**Share of Ti replaced by Hf at which Ti3VO8 (Cm) attains the wanted lattice parameter c**

The share of Ti replaced by Hf at which the lattice parameter c of Ti3VO8 (Cm) reaches 6.54 Å within 0.02 Å is sought. It is determined by PET-OMat-S+D3(BJ) calculations with UPET. Only 0, 33.3, 66.7 and 100 % are supported as settings for new runs.

A first run is made at 100 %, giving 6.86 Å. The opening run at the outermost setting gave too high a value. The search was accordingly continued on the only side left, with 66.7 %, for which 6.78 Å was obtained. Not far enough yet. The next run is made further on, at 33.3 %, and gives 6.64 Å. A straight line through the last two runs reaches the target at about 9 %. The nearest available setting is 0 %, which gives 6.54 Å. With this, 6.54 Å is matched within the tolerance after four runs, and the search is closed.